Using vdW-DF-cx in VASP 6.6.1, we look through 10 crystals of space group Pmmm one by one for a band gap of 1.872 eV, within 0.100 eV. The geometries used here come from an earlier relaxation with r2SCAN.

The following table lists the candidates together with their mean atomic mass, known beforehand.

```
candidate      mean atomic mass (u)
Co2Cu2AgAuSn2                 98.40
HfTiO4                        48.39
SiGe3O8                       31.16
SrHfSnPbO6                    68.80
ZrTiO4                        33.85
Ge3SnO8                       38.72
Sn3Pb3Te5S                   137.32
CoCuAuSn                     109.54
Hg3Pb3Te5S                   157.79
TiGe3O8                       32.81
```

Previous results for crystals of space group Pmmm point to a trend: a higher mean atomic mass mostly comes with a smaller band gap. The search follows this trend. We start with SiGe3O8, which gives 2.527 eV. This is above the target, so we move to a crystal with a higher mean atomic mass, namely HfTiO4 (48.39 u), which gives 1.880 eV. This is the crystal we were looking for, so the search ends here.